The question was which of 14 crystals that contain tin would reach a Young's modulus of 66 GPa, to within 4 GPa. To answer it, the Young's modulus was calculated for one candidate after another with PET-OMat-S, using UPET. The table below lists the volume per atom of each candidate, taken from earlier calculations.

| candidate | volume per atom (Å³) |
|---|---|
| Ge2Sn3C9 (R3m) | 12.14 |
| ZnSn3S4 (Pm-3m) | 23.16 |
| AuPd3Sn4 (C2/m) | 21.38 |
| Ni3Sn2Sb2 (C2/m) | 18.47 |
| HfSn3C4 (P-43m) | 16.48 |
| CsSnCl3 (cubic perovskite) | 35.79 |
| Sn5C3 (Cm) | 20.89 |
| TiSnSe2S2 (Cm) | 24.11 |
| Nb3Ir3Si2GeSn (Pm) | 17.60 |
| Li2WSnO6 (R3) | 10.86 |
| Si4Ge3Sn (Fmm2) | 23.25 |
| Nb2NiSnO8 (C2/m) | 14.23 |
| CoNiCuAgSn4 (P2/m) | 19.26 |
| Fe5NiGeSn (Amm2) | 12.92 |

The choice was guided by earlier results for crystals that contain tin, in which a larger volume per atom was mostly found together with a lower Young's modulus.

First, TiSnSe2S2 was calculated, giving a Young's modulus of 49 GPa. This was too low, so a crystal with a smaller volume per atom was chosen next: AuPd3Sn4, whose volume per atom was 21.38 Å³. It gave 51 GPa. Since the result was below the target, I moved to a smaller volume per atom and took CoNiCuAgSn4 (19.26 Å³). This gave 68 GPa. This crystal was therefore the one sought, found after three runs.